Calculations with AM05 in Quantum ESPRESSO are used to find, among 8 crystals that contain scandium, one with a minimum direct gap of 2.955 eV within 0.070 eV. Each calculation treats a single candidate. The crystal structures had previously been relaxed with PBEsol. The table below gives the known mean atomic mass of every candidate.

```
candidate         mean atomic mass (u)
Sc2O3 (R-3)                      27.58
YSc2Al3N6 (Cm)                   28.65
LuScO3 (I4/mcm)                  53.58
ScAl2GaN4 (R3m)                  28.08
Sc2GaN3 (Immm)                   33.61
Sc2GaIn2N5 (R3m)                 45.93
Sc2GaInO6 (R3)                   37.04
ScGa2InO6 (R3)                   39.52
```

In earlier results for crystals that contain scandium, the mean atomic mass and the minimum direct gap mostly move in opposite directions, a higher mean atomic mass corresponding to a smaller minimum direct gap. This trend directs the search.

Sc2O3 is calculated first and gives 4.170 eV. Too high a result calls for a higher mean atomic mass. The candidate ScGa2InO6, at 39.52 u, gives 2.987 eV. The crystal sought has thereby been found, after two runs in total.